Which strain along [110] under uniaxial stress gives In (I4/mmm) a Drude plasma energy of 10.60 eV, within 0.01 eV? This is determined with r2SCAN+SOC in the unnamed code. All calculations used structures relaxed earlier with r2SCAN. Runs are possible only at the following settings: -0.8, 0, +0.8 and +1.6 %.

First run at 0 %: 10.54 eV. The result lies below the target, and a single run gives no direction. The run at +1.6 % gives 10.44 eV. The last two runs, joined by a straight line, put the target at about -0.96 %. The run at -0.8 %, nearest available, gives 10.60 eV. This is within the tolerance. The search is complete after three runs.